### Tuning the minimum optical phonon frequency of Ba4Zr3SnO12 (P4/mmm) by biaxial strain in the (001) plane

Calculations with PBEsol in the unnamed plane-wave code were used to determine at which biaxial strain in the (001) plane the minimum optical phonon frequency of Ba4Zr3SnO12 (P4/mmm) came to 55.8 cm⁻¹, within 0.7 cm⁻¹. The calculations were restricted to the settings -2, -1, 0, +1 and +2 %, and no other values were accessible.

The search began at 0 %, which gave 58.9 cm⁻¹.

Too high a value had been obtained, and with only one run the direction was unclear. At +1 %, the second run gave 55.3 cm⁻¹. That value was close enough to 55.8 cm⁻¹, and no further runs were made. In total the search took two runs.